Here the question is which crystal among 9 sheets that contain vanadium reaches a net spin moment per atom of 0.182 μB, within 0.010 μB. We calculate the net spin moment per atom candidate by candidate with WC in SIESTA.

For every candidate the mean nearest-neighbour distance is known from earlier calculations, and the table below summarises these values.

| candidate | mean nearest-neighbour distance (Å) |
|---|---|
| HfVSe2S2 | 2.46 |
| TaVSe2S2 | 2.44 |
| V2Br3F3 | 2.18 |
| VS2 | 2.35 |
| VSe2 | 2.50 |
| V2Br3Cl2F | 2.27 |
| V2Br3Cl3 | 2.43 |
| V2Br3ClF2 | 2.22 |
| V2SnS6 | 2.41 |

The choice of candidates is guided by earlier results for sheets that contain vanadium, in which a larger mean nearest-neighbour distance mostly comes with a smaller net spin moment per atom.

1. Our first choice is V2Br3Cl2F. Its net spin moment per atom is 0.500 μB.
2. Because the value is above the target, we look for a larger mean nearest-neighbour distance and take HfVSe2S2 (2.46 Å). Its result is 0.180 μB.

The search among the crystals is complete, since this one meets the target of 0.182 μB.